Of 8 crystals that contain silicon, one with a longitudinal speed of sound of 6.0 km/s, within 0.1 km/s, is sought. Each candidate is calculated in turn with SevenNet-0 in SevenNet. Volume per atom of the candidates, from earlier calculations:

| candidate | structure | volume per atom (Å³) |
|---|---|---|
| LiCoIrSi | R-3m | 11.585 |
| SiO2 | Pna2_1 | 15.597 |
| HfTiSiGeO8 | I-4m2 | 10.982 |
| HfTiNb2Si8 | Cm | 15.327 |
| Mg2SiGeSe6 | R3 | 22.438 |
| ZrHfSiGeO8 | Pmmm | 11.116 |
| Si2Sn2Pb | R3m | 30.719 |
| CoRuSi2 | P4/mmm | 11.834 |

Among crystals that contain silicon, a larger volume per atom has mostly gone with a lower longitudinal speed of sound in earlier results. The choice of candidate follows this trend. For Si2Sn2Pb, the first candidate, the longitudinal speed of sound is 3.4 km/s. Too low. Next candidate, smaller in volume per atom: SiO2 (15.597 Å³), with 5.5 km/s. Estimate (straight line, last two results): volume per atom of 11.997 Å³. Remaining candidate closest to it: CoRuSi2, 11.834 Å³. Result: 5.9 km/s. The result matches the target 6.0 km/s, so this is the crystal looked for. The search stops after three runs.